Biaxial strain in the (001) plane and the Drude plasma energy of Ti2N (rutile)

For Ti2N (rutile), the biaxial strain in the (001) plane is sought that gives a Drude plasma energy of 3.78 eV to within 0.02 eV. Each setting is evaluated with PBEsol in VASP 6.6.1. Calculations are available only at 0, +1.2, +2.4 and +3.6 %, so the question can be answered only for these settings.

The search begins at 0 %, where the result is 3.92 eV. Because the opening run at the extreme end of the range already produced a value above the target, the search could move in one direction only. At +1.2 % the result was 3.79 eV. Since the target of 3.78 eV is met within the tolerance, the search stops here.